## Setting the biaxial strain in the (100) plane to obtain a given mean nearest-neighbour distance for CoNiSi4 (Pmmn)

To find where the mean nearest-neighbour distance of CoNiSi4 (Pmmn) equals 2.321 Å within 0.003 Å, we vary the biaxial strain in the (100) plane and calculate each setting with WC in SIESTA 5.4.2. We compute this quantity only at -3, -1.5, 0, +1.5 and +3 %.

A first calculation at +3 % gives 2.327 Å.
With the current value too high, we turn to 0 %, because stretching a crystal usually moves its atoms apart. This run yields 2.300 Å.
We place the next run at +1.5 %, between 0 % and +3 %, whose results bracket the target, and obtain 2.314 Å.
The results for +1.5 % and +3 % enclose the target of 2.321 Å, but the available settings do not allow a closer approach. The nearest result comes from +3 % and equals 2.327 Å. Linear interpolation gives an estimate of about +2.3 % for the target.